The question is at which strain along [100] under uniaxial stress the density of FeAgO2 (Cmcm) reaches 6.313 g/cm³, within 0.005 g/cm³. We answer it with PBE calculations in the unnamed code. Any run has to use one of 0, +1, +2 and +3 %. Settings in between are not available.

Run one, at 0 %: 6.414 g/cm³.

The value so far is too high. Since stretching a crystal usually lowers its density, the next setting to try is +1 %, and it gives 6.380 g/cm³.

A linear estimate through the last two runs points to about +3.0 %. We run the nearest setting, +3 %, and obtain 6.315 g/cm³.

That is inside the tolerance. No further runs are needed.